Calculations with PBEsol in VASP were used to find the biaxial strain in the (0001) plane at which the volume per atom of CoNiO2 (R-3m) is 9.51 Å³, within 0.01 Å³. Only 0, +0.75, +1.5 and +2.25 % can be run, and nothing in between.

Starting at 0 % gives 9.31 Å³. Current result: too low. Stretching a crystal usually gives it more volume, so the correction points one way, and +0.75 % is the next run. It gives 9.41 Å³. From a linear estimate the target lies at about +1.50 %, so next is +1.5 %, the closest available. It gives 9.51 Å³. That is within the tolerance of the target, so the search stops here after three runs.

Each run mentioned above is listed below, in the order it was performed.

| strain (%) | volume per atom (Å³) |
|---|---|
| 0 | 9.31 |
| 0.75 | 9.41 |
| 1.5 | 9.51 |